## Biaxial strain in the (0001) plane as a control on the minimum direct gap of InSe (P6_3/mmc)

We search for the biaxial strain in the (0001) plane that brings the minimum direct gap of InSe (P6_3/mmc) to 0.493 eV within 0.040 eV, using r2SCAN+D3(BJ) in VASP 6.6.1. Runs are available at -2, -1, 0, +1 and +2 % and at no other setting.

At +1 %, the first calculation yields 0.675 eV. This is too high, and one run does not show which way to go, so we try -1 % next. It gives 1.063 eV. The last two runs define a straight line that hits the target at about +1.9 %. We calculate at the nearest available setting, +2 %, which gives 0.486 eV. The value is close enough to the target, so the search concludes after three runs.